Our goal is a formation energy of -3.4498 eV/atom, within 0.1000 eV/atom, among 13 crystals of four elements. We run r2SCAN in VASP 6.6.1 on one candidate at a time. Each candidate comes with a known mean atomic mass, listed below.

| candidate | mean atomic mass (u) |
|---|---|
| Hf2TiMoSi4 (Pmmm) | 77 |
| TiNi3Ru3Mo (P4mm) | 78 |
| SnPbSeS (P4/mmm) | 109 |
| Rb2LiSbI6 (Fm-3m) | 106 |
| HfTi2Pb3O9 (Pm) | 69 |
| Zn2SiSnBi4 (I-4) | 139 |
| ZrHf6C4N3 (R3m) | 89 |
| PtGe2Te2Se (Imm2) | 112 |
| Ca2RuBiO6 (Fm-3m) | 49 |
| La2LuAlO6 (P4/mmm) | 58 |
| Al2Ga2SbAs3 (P3m1) | 67 |
| MgZnCdTe3 (P3m1) | 97 |
| Nb12Al2GaSn (Fm-3) | 85 |

Within crystals of four elements, earlier results link the two properties. Crystals with a higher mean atomic mass mostly have a higher formation energy, and we pick the next candidate with this in mind.

The first candidate is Zn2SiSnBi4, and its formation energy comes out as 0.1276 eV/atom. We are above the target. The next crystal, La2LuAlO6, has a lower mean atomic mass (58 u) and gives -3.4966 eV/atom. This crystal meets the target of -3.4498 eV/atom within the tolerance, so we stop after two runs.